For Fe2NiPd (P3m1), the pressure was sought at which the volume per atom equalled 11.4 Å³ to within 0.1 Å³. The volume per atom was calculated with EAM using LAMMPS 22 Jul 2025. Runs were possible only at the following settings: 0, 5, 10 and 15 GPa.

The search began at 0 GPa, where the result was 12.5 Å³. The current value was too high, and because pressure lowers the volume per atom, the search turned to the side this implied. At 5 GPa the result was 12.1 Å³. The last two results, joined by a straight line, pointed to roughly 13.7 GPa. Since 15 GPa was the nearest available setting, the run was made there, giving 11.4 Å³. This met the target of 11.4 Å³ within the tolerance, and no further runs were made.

The runs described above are listed below in the order in which they were made.

```
pressure (GPa)	volume per atom (Å³)
0	12.5
5	12.1
15	11.4
```